# Selection of a crystal with a prescribed minimum optical phonon frequency from crystals of two elements

The aim is to identify, among 9 crystals of two elements, a crystal whose minimum optical phonon frequency is 97.08 cm⁻¹ to within 9.00 cm⁻¹. Candidates are calculated one after another with r2SCAN using VASP. The mean atomic mass of each candidate is already known and is listed below.

```
candidate             mean atomic mass (u)
TlTe (I4/mcm)                       165.99
NiAs2 (Pa-3)                         69.51
Al2Au (antifluorite)                 83.64
Ga2Pd (antifluorite)                 81.96
Cu3Pd (Cu3Au type)                   74.26
Ta2N (CdI2 type)                    125.30
Cr2C (CdI2 type)                     38.67
BaTe2 (I4/mcm)                      130.84
MgAl2 (CdI2 type)                    26.09
```

Among crystals of two elements, a higher mean atomic mass has mostly gone with a lower minimum optical phonon frequency in earlier results, and the search uses this as a guide. The first candidate is Cr2C, with a minimum optical phonon frequency of 261.62 cm⁻¹. To bring the result down, a crystal with a higher mean atomic mass is chosen, namely Ta2N at 125.30 u, and it yields 95.41 cm⁻¹. The result is close enough to 97.08 cm⁻¹, so this is the crystal that was looked for. The search took two runs.